### Searching films with (100) faces for a target ionisation energy

The goal is an ionisation energy of 8.9 eV, within 0.1 eV, among 15 films with (100) faces. Each candidate is calculated in turn, using PBE in the unnamed plane-wave code.

From earlier calculations, the band gap of every candidate is already known:

```
candidate       crystal structure    film  band gap (eV)
KAlF4(100)                  I-4m2  14.6 Å          6.171
MgCoO2(100)                Pmn2_1   9.8 Å          0.284
TiWO5(100)                 Pmn2_1   5.7 Å          1.916
Ga2InAs3(100)                Imm2  10.2 Å          0.793
TaVO5(100)                 Pmn2_1   7.5 Å          2.007
AlGa4P5(100)                 Imm2   5.8 Å          0.533
CdSn2O3(100)                 C2/m   4.6 Å          0.997
CuAsS(100)                   Pnma   5.7 Å          0.182
HfO2(100)                  Pca2_1  10.6 Å          4.135
CdSO4(100)                 Pmn2_1   6.6 Å          2.907
VMnO4(100)                 Pmn2_1   5.7 Å          0.378
Li3PSe2S2(100)            P-42_1m   9.2 Å          2.049
BaCdPF(100)                P4/nmm   8.7 Å          1.138
BiSbSe3(100)                 Pnma  17.4 Å          0.941
Ag2S(100)                    Cmcm   6.9 Å          1.412
```

Guiding the search is a trend seen earlier in films with (100) faces, whose members with a larger band gap mostly show a higher ionisation energy.

A first run on HfO2(100) yields 7.0 eV. Too low. Moving to a larger band gap, we try KAlF4(100) (6.171 eV) and get 8.9 eV. The search is therefore over: this crystal meets 8.9 eV.